Our target is a lattice parameter a of 5.3311 Å for Mg2ZnCdO4 (Pm), with a tolerance of 0.0600 Å. The setting we vary is the share of O replaced by S, and each run uses PBEsol in VASP. The workflow can run calculations only at 0, 25, 50, 75 and 100 %.

The search begins with a run at 50 %, which gives 5.9074 Å. Since the result is too high and a single point says nothing about the direction, we add a run at 100 %, which gives 6.4746 Å. The direction was wrong, so we go to the other side, to 0 %, and obtain 5.3195 Å. That is close enough to 5.3311 Å to fall within the tolerance, and the search stops after three runs.